At which strain along [001] under uniaxial stress does the volume per atom of ZrHf3C2N2 (Pm) come to 12.111 Å³, within 0.005 Å³? We settle this by calculations with MACE-MPA-0 in MACE. Calculations are available only at the following settings: -0.5, 0, +0.5 and +1 %.

The search opens with a run at −0.5 %, which gives 12.082 Å³. The value so far is too low. Since stretching a crystal usually gives it more volume, the next setting to try is +0.5 %, which gives 12.144 Å³. Following a straight line through the previous two results leads to about −0.03 %, so the next run is at 0 %. It gives 12.113 Å³. That is close enough to the target of 12.111 Å³, and the search stops.